The question addressed is at which biaxial strain in the (0001) plane the density of MoC (WC type) reaches 8.72 g/cm³, within 0.02 g/cm³. This is answered by PBEsol calculations in ABINIT 10.8.3. Only the settings -0.75, 0, +0.75 and +1.5 % are available for the runs.

A first run was made at 0 %, giving 8.81 g/cm³.

The value obtained so far is too high. Since stretching a crystal usually lowers its density, the next run is made with +1.5 %, which gives 8.60 g/cm³.

The linear estimate based on the last two runs is about +0.64 %. Since +0.75 % is the nearest available setting, it was chosen, giving 8.71 g/cm³.

As the target is reached within the tolerance, the search is stopped. Three runs were made in all.